Let's find which of 12 crystals of space group P3m1 that contain nitrogen reaches a formation energy of -1.75 eV/atom, within 0.07 eV/atom. The formation energy of each candidate comes from r2SCAN in VASP 6.6.1, one at a time. Each candidate's volume per atom is already known from earlier calculations, and the table shows them.

| candidate | volume per atom (Å³) |
|---|---|
| Zr2Hf2CN3 | 12.0 |
| ZrHfCN | 12.3 |
| HfWCN | 11.2 |
| Y2ScAl3N6 | 13.5 |
| GaIn5N6 | 14.9 |
| ZnSnN2 | 13.6 |
| GaAlN2 | 10.9 |
| HfTi4CrN6 | 9.8 |
| Ga3AsN4 | 12.5 |
| ZrVN2 | 10.4 |
| In2BN3 | 12.4 |
| Al2In4Sb5N | 30.0 |

We can lean on what is known for crystals of space group P3m1 that contain nitrogen. There, those with a larger volume per atom have mostly shown a higher formation energy, and this guides the choice. For the first run we take Y2ScAl3N6 and get -1.51 eV/atom. The value is above the target, so we move to Zr2Hf2CN3, with its smaller volume per atom of 12.0 Å³. It gives -1.70 eV/atom. This is close enough to the target of -1.75 eV/atom, so the search can stop with this crystal.